Target: a maximum zone-centre phonon frequency without LO shift of 120 cm⁻¹, within 20 cm⁻¹. Candidates: 14 crystals that contain hafnium. Method: PET-OMAD-S in UPET, one calculation at a time. Earlier calculations give the mean nearest-neighbour distance of each candidate:

```
candidate    structure  mean nearest-neighbour distance (Å)
Zr3HfSi4          Pmmm                                 2.72
Hf2Ge2SeS         P4mm                                 2.67
ZrHf              Cmmm                                 3.06
Hf3Si3N8          R-3m                                 1.89
Li2HfMoO6           R3                                 1.94
HfTiC2            Pmmn                                 2.19
Hf3WCN3           P4mm                                 2.18
Hf4Ta5NbSi6         P3                                 2.63
Hf3AlN2           Immm                                 2.25
ZrHfC2            R-3m                                 2.31
HfTaVC2            R3m                                 2.15
ZrHfN2           P-6m2                                 2.25
HfTaCN          P4/mmm                                 2.23
HfTi3C4          P-43m                                 2.05
```

Among crystals that contain hafnium, earlier results link the two properties. When the mean nearest-neighbour distance is larger, the maximum zone-centre phonon frequency without LO shift is mostly lower. The choice follows this.

Start with Hf2Ge2SeS. Result: 255 cm⁻¹. Since the result is too high, the next candidate has a larger mean nearest-neighbour distance. This is Zr3HfSi4, with 2.72 Å. Its result: 346 cm⁻¹. Zr3HfSi4 breaks the rule of thumb. Its result lies further from the target. Other factors besides the mean nearest-neighbour distance matter. The search continues. Since the result is too high, the next candidate has a larger mean nearest-neighbour distance. This is ZrHf, with 3.06 Å. Its result: 126 cm⁻¹. The result is within the tolerance. The search ends with this crystal.